Among 13 crystals of space group P4_2/mnm that contain nickel, which one reaches a formation energy of -0.17 eV/atom, within 0.03 eV/atom? Calculations with PBE in VASP go through them one at a time.

The table below gives the known mean atomic mass of each candidate.

```
candidate  mean atomic mass (u)
HfNi4P2                      68
YNi4Si2                      54
ScNi4Sb2                     75
HfNi4Ge2                     80
TiVAlNi2                     49
ZrNi4P2                      55
Nb2NiSe6                     80
Mg3NiBi                      68
HfMnInNi2                    93
Ni4RuW10                    145
NiSn3Sb                     107
LaCd4Ni2                    101
LuNi4As2                     80
```

Earlier results for crystals of space group P4_2/mnm that contain nickel show that those with a higher mean atomic mass mostly have a higher formation energy, which helps guide the choice.

For the first candidate, ZrNi4P2, the calculated formation energy is -0.82 eV/atom. The result is below the target. Moving to a higher mean atomic mass, we try NiSn3Sb (107 u), which gives -0.05 eV/atom. Using a linear estimate, a mean atomic mass of about 99 u should hit the target. The best match left is LaCd4Ni2, with 101 u, and its result is -0.18 eV/atom. This crystal meets the target, so the search is done.